Among 12 crystals that contain titanium, the search looks for one with a density of states near the Fermi level of 1.00 states/eV per atom (within 0.04 states/eV per atom). Each candidate is calculated separately with PBEsol in Quantum ESPRESSO 7.5. Earlier calculations give the volume per atom for every candidate, as shown in the following table.

| candidate | volume per atom (Å³) |
|---|---|
| CsTi2P2 (I4/mmm) | 25.447 |
| Ti2GaB (P6_3/mmc) | 14.390 |
| TiCrO4 (Cmmm) | 9.878 |
| TiW (Cmmm) | 15.642 |
| La2TiFeO6 (Fm-3m) | 11.886 |
| TiCo3 (Cu3Au type) | 11.199 |
| TiAl2CoNi2 (Amm2) | 12.229 |
| Ti3InO6 (R3) | 10.938 |
| Ti7V (P-6m2) | 16.285 |
| Ti3Al4 (I4/mmm) | 15.975 |
| ScTi3O4 (Cmmm) | 9.741 |
| TiCuRuW (P4mm) | 14.076 |

The choice of candidates is guided by earlier results for crystals that contain titanium. In these, a larger volume per atom has mostly come with a higher density of states near the Fermi level.

The first candidate is TiCo3, and its density of states near the Fermi level comes out as 1.13 states/eV per atom. To bring the result down, the search picks a crystal with a smaller volume per atom: ScTi3O4 (9.741 Å³). It gives 0.53 states/eV per atom. A linear estimate from the last two results places the target near a volume per atom of 10.883 Å³. The closest remaining candidate is Ti3InO6, at 10.938 Å³. It gives 0.55 states/eV per atom. This search did not find a matching crystal in three runs. Its results, read together with the search rule, place the wanted volume per atom between 10.938 Å³ and 11.199 Å³. No untried candidate has a volume per atom within those bounds. The closest value obtained was 1.13 states/eV per atom, for TiCo3.